Here the question is which of 12 crystals of space group C2 has a band gap of 1.26 eV, within 0.10 eV. To answer it, I calculate the band gap with PBE in GPAW 26.7.0, one crystal at a time. The following table lists the mean nearest-neighbour distance for every candidate, as known from earlier calculations.

```
candidate     mean nearest-neighbour distance (Å)
Ta3NbBi4                                   2.8794
CsRb3Ga4S8                                 2.6285
Al3InB2As4P2                               2.2930
Te5Se                                      2.7714
BiSbS3                                     2.5375
CsCrP2Se7                                  2.3965
Pb6Te3Se2S                                 3.0253
Ge2SnO6                                    1.7993
SiGeSn2S8                                  2.2328
TiTaSi2Ge2                                 2.5981
NaCrP2S7                                   2.1779
Ti2Si3Ge                                   2.5691
```

For crystals of space group C2, earlier results suggest that the band gap is mostly smaller where the mean nearest-neighbour distance is larger. I let this guide the search.

I begin the search with TiTaSi2Ge2 and obtain a band gap of 0.00 eV.

Since the value is too low, I choose a crystal with a smaller mean nearest-neighbour distance, namely NaCrP2S7 at 2.1779 Å. Its result is 1.19 eV.

This is the crystal I was looking for, so the search ends here.